We look among 13 crystals of four elements for one whose effective electron mass is 0.147 mₑ, to within 0.020 mₑ. Each candidate is calculated separately with PBE in GPAW. Earlier calculations give the band gap for each candidate, as follows.

| candidate | structure | band gap (eV) |
|---|---|---|
| GaTlTeSe | P4/mbm | 0.572 |
| La2YAlO6 | P3m1 | 2.509 |
| LaScAl2O6 | P4/mmm | 1.948 |
| Ga4Te2SeS | Pm | 0.813 |
| CsNaGeF6 | F-43m | 5.548 |
| GaCuAsF | I2_12_12_1 | 0.384 |
| MgZn2CdTe4 | Cm | 1.106 |
| Al2Ga4Sb3P3 | P-4m2 | 0.305 |
| NaLiH2S2 | Pccm | 3.372 |
| Mg4Te2SeS | P4/mmm | 0.833 |
| Mg4SiSnO8 | F-43m | 3.004 |
| ZrGeSn2O8 | I-4 | 1.902 |
| Cs2CaZnBr6 | Fm-3m | 2.496 |

Earlier results on crystals of four elements link the two properties. Where the band gap is larger, the effective electron mass is mostly larger as well, and this guides which candidate to try. Starting with Ga4Te2SeS, we get an effective electron mass of 0.329 mₑ. The result is above the target, so we move to a smaller band gap. Al2Ga4Sb3P3 has 0.305 eV and gives 0.054 mₑ. A straight line through the last two results puts the target at a band gap of about 0.477 eV. Of the candidates left, GaCuAsF comes nearest, at 0.384 eV, and gives 0.145 mₑ. That matches the target of 0.147 mₑ, so this crystal is the one, found after three runs.